To find which of 13 films that contain iron reaches a net spin moment per atom of 2.255 μB (within 0.060 μB), I calculated candidates one after the other using WC in GPAW. Relaxation of the structures was done earlier, with PBEsol. Earlier calculations already give the density of states near the Fermi level of every candidate, listed below.

| candidate | crystal structure | film | DOS within 0.2 eV of the Fermi level (states/eV per atom) |
|---|---|---|---|
| TiFeRu2(110) | – | 9 Å, Fe at the surface | 0.8 |
| FeCo(100) | Cmmm | 4.2 Å | 1.3 |
| FeCo2Pt(110) | – | 8 Å, Pt at the surface | 1.1 |
| FeNi(110) | – | 9 Å, Fe at the surface | 0.9 |
| FeB4(010) | Pnnm | 7.9 Å | 0.3 |
| Fe2O3(0001) | R-3c | 6.6 Å | 0.8 |
| MnFe3(110) | P4/mmm | 7.8 Å | 1.2 |
| Fe2Co3W(010) | – | 12 Å, W at the surface | 1.2 |
| Fe2As(100) | P4/nmm | 8.9 Å | 0.9 |
| FeRu2Sn(110) | Heusler | 8.7 Å | 1.0 |
| MnFeCo2(110) | – | 8 Å, Mn at the surface | 0.8 |
| Fe5Co3Ru2(110) | – | 10 Å, Ru at the surface | 1.1 |
| FeCo2Ru(110) | – | 8 Å, Ru at the surface | 1.0 |

For films that contain iron, previous results suggest that the density of states near the Fermi level and the net spin moment per atom mostly rise together. Candidates with a higher density of states near the Fermi level should therefore have a larger net spin moment per atom, and I chose on that basis.

First up was MnFe3(110), with a result of 1.962 μB. With the result too low, FeCo(100) came next because of its higher density of states near the Fermi level (1.3 states/eV per atom). It gave 2.296 μB. This one fits, and the search ended after two runs.